Using PBEsol in GPAW 26.7.0, we calculate the electron affinity of 10 films with (100) faces one at a time until one comes to 3.9 eV, within 0.1 eV. The crystal structures had been relaxed with LDA before these calculations.

From earlier calculations, the band gap of each candidate is already known, and the table below lists these values.

| candidate | crystal structure | film | band gap (eV) |
|---|---|---|---|
| GaCu2BSe4(100) | I-4 | 13.3 Å | 0.3 |
| Si2GeC(100) | Pmn2_1 | 10.1 Å | 0.3 |
| Sc2SeS2(100) | I-4m2 | 7.6 Å | 0.4 |
| Li2HfO3(100) | C2/m | 9.3 Å | 4.0 |
| TiO2(100) | C2/m | 17.3 Å | 2.7 |
| GaTlSe2(100) | I4/mcm | 7.8 Å | 0.8 |
| ZrTiO4(100) | I-4m2 | 7.7 Å | 2.9 |
| YBiTeO2(100) | I4mm | 7.8 Å | 1.3 |
| GaInSb2(100) | Pmn2_1 | 8.8 Å | 1.0 |
| PbClF(100) | P4/nmm | 10.0 Å | 3.4 |

To choose the next candidate, we rely on a trend seen in earlier results for films with (100) faces: a larger band gap mostly comes with a smaller electron affinity.

We start with TiO2(100), which gives 4.8 eV. To bring the result down, we choose Li2HfO3(100), whose band gap is larger at 4.0 eV. The calculation gives 2.0 eV. The straight line through the last two results meets the target at a band gap of about 3.1 eV, so ZrTiO4(100), with 2.9 eV, comes next. It gives 3.9 eV. With this result inside the tolerance, the search has found its crystal after three runs.